Finding the biaxial strain in the (11-20) plane for a set strain normal to the plane in Si4GeSn5 (R3m)

Runs with PBEsol in the unnamed code determine the biaxial strain in the (11-20) plane at which Si4GeSn5 (R3m) has a strain normal to the plane of 1.02 %, within 0.20 %. Only the settings -2, -1, +1 and +2 % are available for this search.

A first run at +1 % returns -0.88 %.

The value so far is too low. Since a crystal that is stretched in a plane usually gets thinner across it, the search moves to -2 %, which gives 1.90 %.

A straight line through the two latest results meets the target near -1.1 %. The closest available setting is -1 %, which gives 0.98 %.

The value falls within the tolerance of the target, which ends the search.

The table below lists every run described above, in the order of execution.

\begin{tabular}{lr}
\hline
strain (\%) & normal strain (\%) \\
\hline
1 & -0.88 \\
-2 & 1.90 \\
-1 & 0.98 \\
\hline
\end{tabular}